I search 9 crystals of the CsCl type for a Fermi velocity of 2.98 ×10⁵ m/s, within 0.30 ×10⁵ m/s. Each candidate gets its own WC calculation in Elk. For the structures, I rely on relaxations done with PBE before the present calculations.

I start from the known mean atomic mass of the candidates, listed here.

| candidate | mean atomic mass (u) |
|---|---|
| AlRh | 65 |
| TiPt | 121 |
| HgTe | 164 |
| AlCo | 43 |
| CuSn | 91 |
| VFe | 53 |
| InAu | 156 |
| SrHg | 144 |
| SrCd | 100 |

The choice follows a trend from earlier results for crystals of the CsCl type: a higher mean atomic mass mostly comes with a higher Fermi velocity. My first calculation is for AlRh and gives 5.46 ×10⁵ m/s. That is too high, so I take a crystal with a lower mean atomic mass next: AlCo, whose mean atomic mass is 43 u. It gives 3.09 ×10⁵ m/s. That is within the tolerance, so this is the crystal the search was for.